Question: which of 16 crystals of space group Pm has a minimum direct gap of 2.3 eV, within 0.1 eV? The minimum direct gap is calculated one candidate at a time with PBEsol in VASP.

Already available for all candidates is the mean atomic mass:

<table>
<tr><th>candidate</th><th>mean atomic mass (u)</th></tr>
<tr><td>CdCu4HgSi2Se8</td><td>78.4</td></tr>
<tr><td>MgZn3Cd4O8</td><td>49.9</td></tr>
<tr><td>Pb4Te3S</td><td>155.5</td></tr>
<tr><td>Cs2Ag4IBrCl4</td><td>87.2</td></tr>
<tr><td>Mg6Te3Se2S</td><td>59.9</td></tr>
<tr><td>Al3As3N8</td><td>29.8</td></tr>
<tr><td>Zn6WMoN8</td><td>49.0</td></tr>
<tr><td>NbZn2BiN4</td><td>61.1</td></tr>
<tr><td>Al2B2PN3</td><td>18.6</td></tr>
<tr><td>Sc2GaBN4</td><td>28.3</td></tr>
<tr><td>La2In2N3F3</td><td>60.6</td></tr>
<tr><td>Pb2TeS</td><td>143.5</td></tr>
<tr><td>GaAlAs2</td><td>61.6</td></tr>
<tr><td>Ga7BN8</td><td>38.2</td></tr>
<tr><td>ZrMoO5</td><td>38.2</td></tr>
<tr><td>SiC2N4</td><td>15.4</td></tr>
</table>

For crystals of space group Pm, earlier results link mean atomic mass and minimum direct gap: where the mean atomic mass is higher, the minimum direct gap is mostly smaller. This sets the order of the search.

Mg6Te3Se2S is calculated first and gives 1.9 eV. Too low, so a crystal with a lower mean atomic mass is next: Ga7BN8 (mean atomic mass 38.2 u). It gives 2.2 eV. This crystal is the one that was looked for, and the search ends.